**Search of crystals of space group I4/mmm for a set value of shear modulus**

Which of 11 crystals of space group I4/mmm has a shear modulus of 164.82 GPa, within 6.00 GPa? To answer this, the shear modulus is calculated for one candidate at a time with PET-OMat-S in UPET. Earlier calculations provide the volume per atom of every candidate, as listed in the following table.

| candidate | volume per atom (Å³) |
|---|---|
| Zr2HfN3 | 12.0 |
| Ag4WO4 | 14.7 |
| YAl8Ni4 | 14.4 |
| MoSi2 | 13.6 |
| Ta2VC3 | 10.6 |
| YZn4Al8 | 17.1 |
| V8Pt | 13.6 |
| ThFe2Si2 | 15.7 |
| ZrFe2Sn2 | 18.9 |
| Nb7Ru | 17.7 |
| Hf2TiC3 | 11.8 |

The choice is guided by earlier results for crystals of space group I4/mmm: within that group, those with a larger volume per atom mostly show a lower shear modulus.

For Zr2HfN3, the first candidate, the shear modulus comes out at 130.32 GPa.

This is too low, so the next candidate has a smaller volume per atom: Ta2VC3, with 10.6 Å³. It gives 186.49 GPa.

Joining the last two results by a straight line gives a volume per atom of about 11.1 Å³ for the target. Hf2TiC3, with 11.8 Å³, is the closest of those remaining and gives 164.85 GPa.

The search therefore ends here, after three runs, with this crystal as the answer.